For Sr2ZrTiO6 (P4mm), we seek the pressure at which the density equals 5.338 g/cm³ within 0.010 g/cm³, using PBEsol calculations in VASP 6.6.1. For reference, the available settings are 0, 2, 4 and 6 GPa, and no others.

We begin at 0 GPa, which gives 5.200 g/cm³. The value so far is too low. Since pressure raises the density, the next run moves to 2 GPa, which gives 5.271 g/cm³.

A linear estimate from the last two runs puts the target near 3.9 GPa. The closest setting that can be used is 4 GPa, and it gives 5.337 g/cm³. This meets the target: at 4 GPa, the value is 5.337 g/cm³, after three runs in all.